The aim was to find the pressure at which the lattice parameter c of HgCdSe2 (P-4m2) reached 5.9994 Å, within 0.0070 Å. Each run was a Stillinger-Weber calculation in LAMMPS. The calculations could be set up only at the following settings: 0, 1, 2, 3 and 4 GPa.

A first run was made at 0 GPa, giving 6.0728 Å.

At this point the result was too high. It is known that pressure usually shortens the lattice parameters, so the search moved to 2 GPa. This gave 6.0004 Å.

Since this lay within the tolerance, the search was complete.